**Search over share of Ba replaced by Sr for a prescribed lattice parameter a of BaO2 (I4/mmm)**

Using the unnamed code with HSE06, we determined which share of Ba replaced by Sr brings the lattice parameter a of BaO2 (I4/mmm) to 3.7504 Å, allowing a deviation of 0.0100 Å. Runs are available at 0, 25, 50, 75 and 100 % and at no other settings.

Starting at 0 %, we obtain 3.8052 Å. Since the first run was made at an extreme setting and the value obtained was too high, the remaining settings all lie on one side. Of these, 50 % is the next, and it gives 3.6880 Å. A linear estimate based on the last two points places the target near 23 %. We therefore ran at 25 %, the closest setting available, and obtained 3.7438 Å. This meets the target within the tolerance, and the search is therefore complete.